# Finding the strain along [001] under uniaxial stress that gives Nb2O5 (C2/m) the wanted density

This section looks for the strain along [001] under uniaxial stress that brings the density of Nb2O5 (C2/m) to 4.567 g/cm³ within 0.005 g/cm³. Each run is a PBEsol calculation in Quantum ESPRESSO. Calculations are limited to this set: -1.2, 0, +1.2 and +2.4 %.

We start at 0 % and get 4.535 g/cm³. We know that stretching a crystal usually lowers its density. With the current value too low, that points towards -1.2 %, and the run there gives 4.570 g/cm³.

That falls within the tolerance, so the search is finished. For the record, interpolation between runs gives about -1.10 % for exactly 4.567 g/cm³.